### Finding the biaxial strain in the (0001) plane at which PtSe2 (CdI2 type) reaches the wanted maximum zone-centre phonon frequency without LO shift

The task was to find, by calculation with vdW-DF-cx in SIESTA 5.4.2, the biaxial strain in the (0001) plane at which PtSe2 (CdI2 type) has a maximum zone-centre phonon frequency without LO shift of 226 cm⁻¹ within 1 cm⁻¹. I should say that runs are possible at -1, 0, +1 and +2 % and at nothing in between.

I started at 0 %, which gave 222 cm⁻¹. That is too low, and from one run alone it isn't clear which way to go, so the second run was at +1 %. It gave 215 cm⁻¹. The linear estimate from the two latest runs is about -0.6 %. At -1 %, the nearest setting available, the result was 225 cm⁻¹. That meets the target within the tolerance, so there was no need to go further. In all, the search used three runs.